## Finding a crystal of the required density of states near the Fermi level among crystals with the cubic Laves structure

Runs with PBE in SIESTA 5.4.2 are made on 9 crystals with the cubic Laves structure, one candidate at a time, to find one with a density of states near the Fermi level of 0.58 states/eV per atom to within 0.03 states/eV per atom. The crystal structures had been relaxed beforehand with PBEsol. Below, for each candidate, is its mean atomic mass, which is known beforehand.

| candidate | mean atomic mass (u) |
|---|---|
| LaPt2 | 176.36 |
| ZrV2 | 64.37 |
| ZrMn2 | 67.03 |
| ZrFe2 | 67.64 |
| ZrIr2 | 158.55 |
| ZrMo2 | 94.37 |
| ZrCo2 | 69.70 |
| CaIr2 | 141.51 |
| SrIr2 | 157.35 |

As a guide: in earlier results for crystals with the cubic Laves structure, a higher mean atomic mass usually came with a lower density of states near the Fermi level.

The first candidate is ZrMn2, and its density of states near the Fermi level comes out as 1.04 states/eV per atom.

Too high. Moving to a higher mean atomic mass, we try ZrMo2 (94.37 u), which gives 0.56 states/eV per atom.

This is within tolerance, so the answer is ZrMo2, with 0.56 states/eV per atom against a target of 0.58 states/eV per atom. In all, two runs were needed.